**Adjusting the biaxial strain in the (001) plane to set the Fermi velocity of ZrN (rock salt)**

Calculations with r2SCAN in the unnamed plane-wave code were made to find at which biaxial strain in the (001) plane the Fermi velocity of ZrN (rock salt) would come to 10.626 ×10⁵ m/s, with a tolerance of 0.008 ×10⁵ m/s. No settings other than -3, -2, -1 and 0 % could be used for the runs.

The search began at 0 %, where the value came out at 10.463 ×10⁵ m/s.

A value that was too low came from the first run, which had used the outermost setting. This left settings on a single side, and the run with -2 % that came next gave 10.558 ×10⁵ m/s.

A linear estimate from the last two runs placed the target near -3.4 %. The run was made at the nearest available setting, -3 %, and gave 10.629 ×10⁵ m/s.

This result met the target of 10.626 ×10⁵ m/s within the tolerance, which ended the search after three runs.